Searching crystals that contain platinum for a target mean nearest-neighbour distance

To find which of 9 crystals that contain platinum reaches a mean nearest-neighbour distance of 2.03 Å within 0.01 Å, calculations with rev-vdW-DF2 in VASP are made candidate by candidate.

Listed below is the mean atomic mass of every candidate, which is known in advance.

| candidate | mean atomic mass (u) |
|---|---|
| Pt2Mo2Te3Se4S (Pm) | 109.4 |
| PtSn3SeS7 (P3m1) | 71.2 |
| PtBrCl (Cc) | 103.5 |
| Pt4Te5SeS2 (P3m1) | 130.1 |
| HfPtSe2S2 (Cm) | 99.3 |
| Cr2PtTe4Se2 (P3m1) | 107.5 |
| PtSi2SnC2 (P3m1) | 65.7 |
| ZrPtS4 (P-3m1) | 69.1 |
| HfPt3Te4Se4 (P3m1) | 132.5 |

Since earlier results for crystals that contain platinum show a higher mean atomic mass mostly going with a larger mean nearest-neighbour distance, the candidates are chosen accordingly.

To begin with, PtSn3SeS7 is calculated and yields 2.56 Å. Next, because the value is too high, comes PtSi2SnC2, whose mean atomic mass of 65.7 u is lower. Its result is 2.03 Å. The crystal thus meets the target within the tolerance, and the search ended.